How the share of O replaced by F must be set to reach the wanted lattice parameter c in RuO2 (rutile)

Find the share of O replaced by F that brings the lattice parameter c of RuO2 (rutile) to 3.1003 Å within 0.0030 Å. Calculations use CHGNet 0.3.0 in the chgnet package. Calculations can only be run at the following settings: 0, 6.25, 12.5 and 25 %.

The first run, at 0 %, gives 3.1630 Å.

The first run, at the outermost setting, gave a value that is too high. With that, the search can only move in one direction. Next comes 6.25 %, with a result of 3.1567 Å.

Right direction, but not far enough. The next run, at 12.5 %, gives 3.1164 Å.

Not far enough yet. Going on to 25 % gives 3.1012 Å.

The result agrees with the target of 3.1003 Å within the tolerance, so no further runs are needed.